Looking through crystals that contain boron for a crystal with a given transverse speed of sound

The task is to find, among 13 crystals that contain boron, a crystal with a transverse speed of sound of 5.4 km/s, within 0.1 km/s. Each candidate is calculated in turn with PET-OMat-S in UPET. Earlier calculations give the volume per atom of each candidate, listed below.

```
candidate          volume per atom (Å³)
InBPN (P3m1)                      14.12
B2PN (Pmc2_1)                      8.69
In2BP3 (I-4m2)                    20.69
NdB6 (Pm-3m)                      10.09
LiMg4B3N6 (Im-3m)                 10.60
CoPtB2 (P2_1/m)                    9.40
YB2 (P6/mmm)                      12.09
WB (I4_1/amd)                     10.50
MnB (I4_1/amd)                     8.31
AlInBAs3 (Cm)                     21.62
Mg3BN3 (P4/mmm)                   10.91
GaIn2BSb4 (R3m)                   30.16
ZrB (rock salt)                   14.75
```

Among crystals that contain boron, a larger volume per atom has mostly gone with a lower transverse speed of sound in earlier results, which helps us decide what to try.

For AlInBAs3, the first candidate, we obtain 2.9 km/s. The value falls short, so we look for a smaller volume per atom. YB2 has 12.09 Å³ and gives 5.4 km/s. With this result within the tolerance, we have found our crystal after two runs in total.